Identification among sheets that contain hafnium of a crystal with a given ionisation energy

The aim is to identify, among 10 sheets that contain hafnium, one whose ionisation energy equals 5.865 eV within 0.030 eV. Each candidate is calculated separately in VASP using TPSS. Relaxation of the crystal structures had been carried out beforehand with PBE. Previous calculations give the following values of the band gap for the candidates.

```
candidate    band gap (eV)
Hf2SeS3                1.0
Zr2Hf2Se5S3            0.7
ZrHfS4                 1.3
HfS2                   1.4
ZrHfSeS3               1.0
HfSeS                  0.7
HfSe2                  0.7
Zr2Hf2Se3S5            0.9
ZrHfSe4                0.6
Hf2Se3S                0.7
```

The search is guided by earlier results for sheets that contain hafnium: in these, a larger band gap is mostly accompanied by a higher ionisation energy.

Calculated first, HfS2 gives an ionisation energy of 6.489 eV. With the value too high, Zr2Hf2Se3S5 is chosen next for its smaller band gap of 0.9 eV. The calculation returns 6.082 eV. From the last two results, a linear estimate suggests a band gap of about 0.6 eV. The nearest candidate still available is ZrHfSe4, with a band gap of 0.6 eV. It returns 5.694 eV. This lies below the target. With its larger band gap of 0.7 eV, Zr2Hf2Se5S3 is calculated next and gives 5.883 eV. The result is within the tolerance, and the search ends with this crystal.